## Tuning the band gap of Sr2TiSnO6 (P4/mmm) through the pressure

Using PBEsol in VASP 6.6.1, we seek the pressure for which the band gap of Sr2TiSnO6 (P4/mmm) comes to 1.99 eV, allowing a tolerance of 0.01 eV. Runs were possible at 0, 2, 4 and 8 GPa and at no other settings, which limits the question to these points.

A first calculation at 0 GPa gives 1.90 eV. With the first run at a limit of the range and its value too low, the search could move in one direction only. It turned next to 2 GPa, and the result was 1.92 eV. Drawing a straight line through the last two results places the target near 9.0 GPa. The run at 8 GPa, the nearest possible setting, gives 1.99 eV. This meets the target of 1.99 eV within the tolerance, and the search stops.